We asked at which shear strain between [110] and [001] the band gap of ZnS (zinc blende) reaches 2.12 eV, to within 0.01 eV, and answered this with BLYP+D3(BJ) calculations in the unnamed code. The setting can take only the values 0, +2.25, +4.5 and +6.75 %, and no other values were available for the calculations.

At 0 %, the first calculation yields 2.14 eV.

Because the first run was made at an extreme setting and its value came out too high, the search can move in one direction only. With +2.25 %, the result is 2.08 eV.

None of the settings reaches the target of 2.12 eV within the tolerance. It lies between the results for the neighbours 0 % and +2.25 %. Of these, 0 % is closer, giving 2.14 eV, and a straight line between the two results reaches the target at about +0.8 %.